At what biaxial strain in the (111) plane does the mean nearest-neighbour distance of AlAs (zinc blende) come to 2.4458 Å, within 0.0020 Å? This is settled by calculations with GPAW using MS2. Only the settings -2, -1, 0, +1 and +2 % are accessible to the calculations, which restricts the comparison to these points.

The search begins at 0 %, where the result is 2.4617 Å.

The result so far was too high, and since stretching a crystal usually moves its atoms apart, the next run used -1 %, which gave 2.4463 Å.

Since this meets the target of 2.4458 Å within the tolerance, the search ended here, having required two runs in all.